**Selecting from crystals of three elements a crystal with a required mean nearest-neighbour distance**

The target is a mean nearest-neighbour distance of 2.78 Å, within 0.04 Å, among 12 crystals of three elements. Calculations with PBEsol in VASP 6.6.1 were done for one candidate at a time.

The table below gives the mean atomic mass of every candidate, which was known beforehand.

| candidate | structure | mean atomic mass (u) |
|---|---|---|
| MgCoTe2 | P-4m2 | 84.61 |
| NbGe2Sb | R3m | 89.98 |
| In4TeS3 | Pm | 85.38 |
| ReW3O12 | Amm2 | 58.11 |
| ZnGe3O7 | C2 | 35.93 |
| ScGaNi2 | Heusler | 58.02 |
| Ga4AsP3 | P-43m | 55.84 |
| AlPO4 | P6_3mc | 20.33 |
| Cd3Te2Se | C2/m | 111.90 |
| Nb2Cd3Sb4 | P-43m | 112.23 |
| K5CuSb2 | R-3m | 62.82 |
| VPbS3 | cubic perovskite | 70.86 |

The choice of candidates was guided by earlier results for crystals of three elements, in which a higher mean atomic mass is mostly accompanied by a larger mean nearest-neighbour distance.

The search started with VPbS3, giving a mean nearest-neighbour distance of 2.49 Å. As this is too low, a crystal with a higher mean atomic mass was needed, and NbGe2Sb, at 89.98 u, gives 2.63 Å. A linear estimate based on the last two results suggests a mean atomic mass of about 110.47 u. Of the remaining crystals, Cd3Te2Se (111.90 u) lies nearest to this, and its result is 2.88 Å. The closest result obtained was 2.88 Å, for Cd3Te2Se. According to the trend in the results and the guiding rule, a mean atomic mass between 89.98 u and 111.90 u would be needed, but no candidate left to try had a value in that range, and so the search was brought to an end at this point.